UPET calculations with PET-OMat-S guide the search. The target is a density of 4.1 g/cm³ for Si3Ge (P-4m2), within 0.1 g/cm³. We vary the share of Si replaced by C. Our data set gives results at 0, 33.3, 50, 83.3 and 100 % only.

The first run, at 33.3 %, gives 3.8 g/cm³. The result lies too low. A single run cannot show the trend. We test 50 % and get 4.1 g/cm³. This lies within the tolerance of the target, so the search ends.